# Finding the biaxial strain in the (001) plane that sets the mean nearest-neighbour distance of Al2GeSe (I-42d)

Which biaxial strain in the (001) plane brings the mean nearest-neighbour distance of Al2GeSe (I-42d) to 2.457 Å within 0.001 Å? Runs with PBEsol in GPAW 26.7.0 answer this. We can only run the calculations at -2.4, -1.6, -0.8 and 0 %.

First run: -0.8 %, giving 2.459 Å. The current value is too high, and stretching a crystal usually moves its atoms apart. We therefore try -1.6 % and get 2.453 Å. Neighbouring settings -1.6 % and -0.8 % bracket the target of 2.457 Å. Neither result is close enough. The nearer one is -0.8 %, with 2.459 Å. A straight line between them meets the target at about -1.07 %.